Crystals that contain oxygen: matching a target shear modulus

The task is to find which of 11 crystals that contain oxygen has a shear modulus of 67.32 GPa, within 3.00 GPa. The shear modulus is calculated for one candidate at a time, with PBEsol+U in VASP.

Earlier calculations supply the volume per atom. The table gives it for every candidate.

```
candidate          structure  volume per atom (Å³)
BaSrZnTeO6             F-43m                 12.69
NiO                rock salt                  8.74
GeSnO4                  Cmmm                 10.90
TiGeO4                  Cmmm                 10.20
CrPbO3      cubic perovskite                 11.40
TiSiO4                 I-4m2                 10.26
Ba2ZnTeO6              Fm-3m                 13.17
MgO                rock salt                  9.32
Sr2ZnTeO6              Fm-3m                 12.16
PbTiO3      cubic perovskite                 12.30
SiGeO4                  Cmmm                  8.71
```

Earlier results for crystals that contain oxygen show a trend. Those with a larger volume per atom mostly have a lower shear modulus. This guides the choice. The rule applies only to crystals that contain oxygen. The opening candidate is MgO, with a result of 127.67 GPa. Too high. The next pick is Sr2ZnTeO6, whose volume per atom is larger, at 12.16 Å³. The result is 75.35 GPa. Drawn straight through the last two results, the line meets the target near 12.60 Å³ in volume per atom. BaSrZnTeO6 comes nearest of the rest, at 12.69 Å³. The value is 67.35 GPa. The match is found. The search ends here, after three runs.